At which biaxial strain in the (111) plane does the density of CsLiCrO4 (F-43m) reach 3.325 g/cm³, give or take 0.010 g/cm³? Calculations with PET-MAD-S 1.6 in UPET can answer that. The choice is limited to the settings that can actually be calculated, namely -3, -1.5, 0, +1.5 and +3 %.

At 0 %, the first calculation comes out at 3.208 g/cm³. Physics gives a clear hint here, since stretching a crystal usually lowers its density. As the value so far is too low, the next step is -3 %, which yields 3.330 g/cm³. That is within the tolerance, so the search ends here after two runs.